### Searching crystals that contain titanium for a target bulk modulus

We search 14 crystals that contain titanium for one with a bulk modulus of 163.90 GPa within 6.00 GPa, calculating the bulk modulus with PBEsol in the unnamed plane-wave code for one candidate at a time. For each candidate, the volume per atom is known from earlier calculations and appears in the table below.

| candidate | volume per atom (Å³) |
|---|---|
| Ti3TaMn4 (C2/m) | 13.01 |
| Hf2TiC2N (P-3m1) | 11.25 |
| Ti2PtSi2 (P4/mbm) | 14.48 |
| ZrTiNi2Ge2 (P-4m2) | 15.55 |
| TiAl5AgMo (P4/mmm) | 15.36 |
| Zr4Ti4Cu3Ag (I4mm) | 17.25 |
| Sr2TiNbO6 (I4/m) | 12.33 |
| Ti2SnPb3O9 (Pmm2) | 12.96 |
| Zr2TiNbN4 (P-6m2) | 10.80 |
| Sr2TiNbO6 (P4/mmm) | 12.41 |
| TiNb2Si6 (C222) | 14.20 |
| TiTaCu (P4/nmm) | 15.14 |
| TiZnCo6C2 (P4/mmm) | 10.07 |
| TiFePb2O6 (P4/mmm) | 11.59 |

In earlier results for crystals that contain titanium, the bulk modulus is mostly lower where the volume per atom is larger. This guides which candidate we examine next.

1. For Ti3TaMn4, the first candidate, we obtain a bulk modulus of 213.73 GPa.
2. To bring the value down, we select TiTaCu, whose volume per atom of 15.14 Å³ is larger, and obtain 161.69 GPa.

The result identifies this crystal as the one sought.